For Ba2TaBiO6 (Pmm2), we look for the strain along [001] under uniaxial stress that gives a band gap of 3.54 eV within 0.01 eV. The band gap is calculated with GLLB-SC, using GPAW 26.7.0. The structures used here are not relaxed with the same method. They were relaxed earlier with PBE. The available settings are 0, +1, +2 and +3 %. Values between them cannot be run.

Run 1 is at 0 % and gives 3.46 eV. The result of the first run, made at the edge of the range of settings, was below the target. This leaves settings on one side only. Of these, +1 % is run next, with the result 3.50 eV. A linear estimate from the last two runs puts the target near +2.0 %. We use the closest available setting, +2 %. It gives 3.54 eV. The result meets the target of 3.54 eV within the tolerance. The search stops here.